The task is to find the pressure at which TiSi2 (Fddd) has a volume per atom of 13.862 Å³, to within 0.020 Å³. Calculations with PBE, performed in CP2K, provide the answer. Only the settings 0, 1.5, 3 and 4.5 GPa can be used in the calculations.

The run at 0 GPa serves as a starting point and gives 14.126 Å³.

It is known that pressure lowers the volume per atom. With the present value too high, the search therefore continues with 1.5 GPa, and the result is 13.983 Å³.

A linear estimate from the last two runs places the target near 2.8 GPa. We therefore run at 3 GPa, the closest setting available, and obtain 13.848 Å³.

At 3 GPa the value of 13.848 Å³ is close enough to the target, and the search is complete.